**Setting biaxial strain in the (0001) plane to reach a chosen band gap in Zn2Sn3O8 (P6_3mc)**

The aim is to find the biaxial strain in the (0001) plane at which Zn2Sn3O8 (P6_3mc) attains a band gap of 1.531 eV (tolerance 0.009 eV). Calculations with PBEsol in VASP are used to answer this. Calculations are available only at the following settings: -3, -2, -1 and 0 %.

At 0 %, the initial calculation yields 1.347 eV.

An extreme setting was used for the first run, and the resulting value fell short of the target. The remaining settings all lie on one side of it. Of these, −1 % came next and gave 1.423 eV.

The straight line through the previous two results meets the target at about −2.4 %. Taking the nearest available setting, −2 %, the value obtained is 1.482 eV.

A straight line through the last two runs reaches the target at about −2.8 %. The nearest available setting, −3 %, gives 1.532 eV.

The target is thereby reached within the tolerance, which ends the search after a total of four runs.